**Searching among crystals of space group I-42m that contain antimony for a chosen lattice parameter a**

The aim is to find which of 9 crystals of space group I-42m that contain antimony has a lattice parameter a of 6.061 Å, within 0.060 Å. The lattice parameter a is calculated with LDA in CP2K, one candidate at a time.

The mean atomic mass is already known for each candidate and is listed in the following table.

```
candidate   mean atomic mass (u)
CsAg2SbTe4                122.60
NaAg2SbTe4                108.86
Al3GaSb4                   79.71
AlGaIn2Sb4                101.67
RbAg2SbTe4                116.67
AlGaBi2Sb4                125.21
KAg2SbTe4                 110.87
Ga4GeSb2Te                 90.33
Al4GeSb2Te                 68.96
```

The search is guided by a trend seen in earlier results for crystals of space group I-42m that contain antimony, where a higher mean atomic mass mostly comes with a larger lattice parameter a. For CsAg2SbTe4, the first candidate, the result is 7.517 Å. To bring the value down toward the target, we move to a lower mean atomic mass with Al3GaSb4, whose mean atomic mass is 79.71 u. Its result is 6.091 Å. This is the crystal the search was looking for, so no further candidates need to be checked.